Finding the biaxial strain in the (0001) plane that gives Sc2AlIn2N5 (R3m) a specified minimum direct gap

For Sc2AlIn2N5 (R3m), the biaxial strain in the (0001) plane is sought at which the minimum direct gap equals 1.594 eV within a tolerance of 0.020 eV. The calculations are done with PBEsol in Quantum ESPRESSO 7.5. Only the settings -1.2, 0, +1.2 and +2.4 % are available for the runs.

The first run, at 0 %, gives 1.546 eV.

The result lies below the target, and one run alone does not indicate the direction of change. A second run at -1.2 % gives 1.458 eV.

A linear estimate from the last two results places the target at about +0.7 %. The closest setting available, +1.2 %, gives 1.624 eV.

No available setting meets the target of 1.594 eV. The neighbouring settings 0 % and +1.2 % bracket it, yet both results fall outside the tolerance. The nearest is +1.2 %, at 1.624 eV, and linear interpolation between the two places the target at about +0.7 %.

A complete list of the runs, given in the order in which they were performed, is provided in the table below.

```
strain (%)	minimum direct gap (eV)
0	1.546
-1.2	1.458
1.2	1.624
```